Which strain along [0001] under uniaxial stress gives MoSiC2 (P3m1) a density of 5.20 g/cm³? The tolerance is 0.01 g/cm³. Runs with r2SCAN in the unnamed plane-wave code settle this. The permitted settings are -1.5, 0, +1.5 and +3 %. Runs at other settings are not possible.

Starting at -1.5 % gives a value of 5.33 g/cm³. The result up to now is too high. The relevant fact is that stretching a crystal usually lowers its density. This points toward +1.5 %. At +1.5 % the value is 5.25 g/cm³. A linear estimate from the last two runs puts the target near +3.4 %. The run is made at +3 %, the closest setting. The result is 5.20 g/cm³. The result matches the target of 5.20 g/cm³ within the tolerance. The search stops after three runs.